Choosing from films with (110) faces that contain molybdenum on the basis of surface energy

Candidates are drawn from 16 films with (110) faces that contain molybdenum, and for each in turn the surface energy is calculated with r2SCAN in the unnamed code. The aim is a value of 2.963 J/m², within 0.080 J/m². The following table gives, for each candidate, the mean nearest-neighbour distance as found in earlier calculations.

```json
[
  {"candidate": "MoAs2(110)", "crystal structure": "C2/m", "film": "6.1 Å", "mean nearest-neighbour distance (Å)": 2.53},
  {"candidate": "Mo(110)", "crystal structure": "bcc", "film": "15.6 Å", "mean nearest-neighbour distance (Å)": 2.68},
  {"candidate": "TiNb2Mo3(110)", "crystal structure": "P4/mmm", "film": "9.0 Å", "mean nearest-neighbour distance (Å)": 2.68},
  {"candidate": "TaMoN(110)", "crystal structure": "P4/nmm", "film": "4.3 Å", "mean nearest-neighbour distance (Å)": 2.15},
  {"candidate": "NiMoO4(110)", "crystal structure": "Cmcm", "film": "14.1 Å", "mean nearest-neighbour distance (Å)": 1.79},
  {"candidate": "Ta5CoMo4(110)", "crystal structure": "P4/mmm", "film": "4.5 Å", "mean nearest-neighbour distance (Å)": 2.56},
  {"candidate": "WMoN2(110)", "crystal structure": "Pmm2", "film": "9.1 Å", "mean nearest-neighbour distance (Å)": 2.09},
  {"candidate": "Ru2Mo(110)", "crystal structure": "C2/m", "film": "10.5 Å", "mean nearest-neighbour distance (Å)": 2.54},
  {"candidate": "TaNb4Mo5(110)", "crystal structure": "P4/mmm", "film": "9.0 Å", "mean nearest-neighbour distance (Å)": 2.72},
  {"candidate": "MoSi2(110)", "crystal structure": "I4/mmm", "film": "13.5 Å", "mean nearest-neighbour distance (Å)": 2.55},
  {"candidate": "MoB4(110)", "crystal structure": "Immm", "film": "10.1 Å", "mean nearest-neighbour distance (Å)": 1.83},
  {"candidate": "Ta5W4Mo(110)", "crystal structure": "P4/mmm", "film": "9.1 Å", "mean nearest-neighbour distance (Å)": 2.74},
  {"candidate": "Ta3WMo2(110)", "crystal structure": "P4/mmm", "film": "9.0 Å", "mean nearest-neighbour distance (Å)": 2.73},
  {"candidate": "WMoN(110)", "crystal structure": "Imma", "film": "6.0 Å", "mean nearest-neighbour distance (Å)": 2.00},
  {"candidate": "TiTa4Mo5(110)", "crystal structure": "P4/mmm", "film": "6.8 Å", "mean nearest-neighbour distance (Å)": 2.74},
  {"candidate": "CoMo2S4(110)", "crystal structure": "C2/m", "film": "9.2 Å", "mean nearest-neighbour distance (Å)": 2.29}
]
```

The choice is guided by earlier results for films with (110) faces that contain molybdenum, in which a larger mean nearest-neighbour distance is mostly accompanied by a higher surface energy. The search begins with CoMo2S4(110), which gives 1.040 J/m². The result falls short of the target. The next candidate is therefore Ta5W4Mo(110), whose mean nearest-neighbour distance is larger at 2.74 Å, and it yields 3.031 J/m². With 3.031 J/m², Ta5W4Mo(110) satisfies the target of 2.963 J/m², after two runs.